# Target transverse strain for SiO2 (Fd-3m) and the strain along [111] under uniaxial stress that gets there

For SiO2 (Fd-3m), at which strain along [111] under uniaxial stress does the transverse strain come to -0.435 % within 0.060 %? This is settled by PBEsol calculations in Quantum ESPRESSO 7.5. We can run at -2.4, -1.2, +1.2 and +2.4 % and at no other settings.

At -1.2 % the calculation returns 0.332 %.

Current result too high. Physically, a crystal that is stretched in one direction usually shrinks across it. That points towards +1.2 %, which returns -0.322 %.

The last step went the right way but not far enough, so the next run is at +2.4 %, further on. It gives -0.642 %.

Search ends without a match. The target of -0.435 % falls between the results for +1.2 % and +2.4 %, adjacent settings, and both miss by more than the tolerance. Best available: +1.2 %, giving -0.322 %. Linear interpolation puts the target at roughly +1.6 %.